At what biaxial strain in the (0001) plane does the Young's modulus of GaBSbP (P3m1) come to 150.9 GPa, give or take 1.0 GPa? This search answers the question with PBEsol calculations run in Quantum ESPRESSO. Runs are available at 0, +1.5, +3 and +4.5 % and at no other settings.

We begin at 0 % and obtain 158.8 GPa. With the first run at a limit of the range and its value too high, the remaining choices all lie on one side. The run at +1.5 % yields 150.7 GPa. This is within the tolerance, so the search is complete. An interpolation between the runs suggests that the value would be exactly 150.9 GPa at about +1.46 %.